Using rev-vdW-DF2 in VASP 6.6.1, we look for the biaxial strain in the (0001) plane that brings the minimum direct gap of K2TaNbO6 (R3m) to 1.96 eV, with a tolerance of 0.01 eV. The available settings are limited to -2.25, -1.5, -0.75 and 0 %.

At -0.75 %, the first calculation yields 1.90 eV. Too low so far. To see which way the value moves, we make a second run at -1.5 %, which gives 1.86 eV. Drawing a straight line through the last two results, we expect the target near +0.38 %. We take the closest available setting, 0 %, and get 1.95 eV. The result falls within the tolerance, so the search is finished after three runs.